Target effective electron mass in crystals that contain gallium

Among 12 crystals that contain gallium, the target is an effective electron mass of 0.221 mₑ to within 0.010 mₑ. Calculations use LAK in VASP 6.6.1 and treat one candidate at a time. The geometries come from a prior relaxation with PBE.

The table below lists the minimum direct gap of every candidate, taken from earlier calculations.

| candidate | structure | minimum direct gap (eV) |
|---|---|---|
| Al2Ga3Sb5 | I-4m2 | 0.853 |
| Sc2Ga2InN5 | R-3m | 2.139 |
| Al3Ga2AsP4 | R3m | 2.170 |
| Ga7As2P5 | R3m | 1.882 |
| AlGa4As5 | R3m | 1.255 |
| AlGa2InO6 | Cm | 3.083 |
| TiTaGaO6 | P4_2nm | 2.458 |
| AlGaSnO5 | P2/m | 2.954 |
| Sc2GaN3 | Immm | 2.358 |
| Al2GaBN4 | Pm | 4.451 |
| AlGa5N6 | Cm | 2.886 |
| Al2Ga3As5 | I-4m2 | 1.644 |

Earlier results show a trend for crystals that contain gallium. Those whose minimum direct gap is larger mostly have a larger effective electron mass, and this guides the selection.

1. We start with Al2Ga3As5: 0.099 mₑ.
2. To bring the value up, Sc2Ga2InN5 is chosen for its larger minimum direct gap of 2.139 eV. It yields 0.425 mₑ.
3. The last two results, on a straight line, place the target near a minimum direct gap of 1.829 eV. We take Ga7As2P5, the closest of the rest at 1.882 eV, and obtain 0.222 mₑ.

This crystal fits the requirement within the tolerance, which completes the search after three runs.